Search over share of Mg replaced by Ga for the target lattice parameter c of MgTe (wurtzite)

The aim here is to find the share of Mg replaced by Ga at which MgTe (wurtzite) has a lattice parameter c of 7.403 Å, to within 0.006 Å. The runs were done with MACE-MPA-0+D3(BJ) in MACE 0.3.16. Calculations are available only at the following settings: 0, 5.56, 12.5 and 25 %.

Starting from 25 %, the first result is 7.154 Å. The first run sat at one end of the available settings and its value came out too low. That leaves only the settings on one side, so the next run uses 5.56 %, which gives 7.401 Å. That meets the target within the tolerance, which ends the search after two runs.